**Determination of the thickness of a film with (0001) faces yielding a specified ionisation energy for Sc2O3 (P-3m1)**

An ionisation energy of 6.871 eV, within 0.010 eV, was sought for Sc2O3 (P-3m1) by varying the thickness of a film with (0001) faces. All runs were performed with PBEsol in the unnamed plane-wave code. Only the values 5.5, 11.1, 16.6 and 22.2 Å can be sampled in the calculations.

Initially, a value of 6.935 eV was obtained at 16.6 Å. As the value was too high and the direction of change was not yet known, a second run was made at 22.2 Å. It gave 6.872 eV. With this, the target was reached to within the tolerance after two runs in total.